Which of 8 crystals that contain erbium has a degree of spin polarisation near the Fermi level of 85.7 %, within 0.6 %? The degree of spin polarisation near the Fermi level is calculated one candidate at a time with PBEsol in FLEUR. Structures were taken from an earlier relaxation with PBE. The candidates and their known mean atomic mass are listed here.

\begin{tabular}{lrr}
\hline
candidate & structure & mean atomic mass (u) \\
\hline
ErAs & rock salt & 121.1 \\
ErS & rock salt & 99.7 \\
ErZn5 & P6/mmm & 82.4 \\
ErS & NiAs type & 99.7 \\
K3ErI6 & Fm-3m & 104.6 \\
ErLu & WC type & 171.1 \\
LiErHg2 & Heusler & 143.8 \\
ErY & WC type & 128.1 \\
\hline
\end{tabular}

Among crystals that contain erbium, earlier results link a higher mean atomic mass to a lower degree of spin polarisation near the Fermi level in most cases. We use this to choose. The first candidate is ErAs. Its degree of spin polarisation near the Fermi level comes out at 95.6 %. Too high. Next is ErLu, whose mean atomic mass is higher at 171.1 u. The result is 81.7 %. This is too low. A crystal with a lower mean atomic mass is next: LiErHg2, with 143.8 u. It gives 85.4 %. This crystal matches the target. No further candidates are needed.